Finding the right biaxial strain in the (100) plane for a chosen minimum direct gap in SiSe2 (Ibam)

At which biaxial strain in the (100) plane does the minimum direct gap of SiSe2 (Ibam) reach 1.79 eV, within 0.01 eV? Calculations with PBE+D3(BJ) in ABINIT 10.8.3 can answer this. Runs were possible at a fixed set of settings only. These were -1.5, -0.75, 0, +0.75 and +1.5 %.

We start at 0 %. The result is 1.75 eV.

That is too low. One run does not show which way to go, so we try +0.75 %. It gives 1.79 eV. The target is reached, and the search ends after two runs.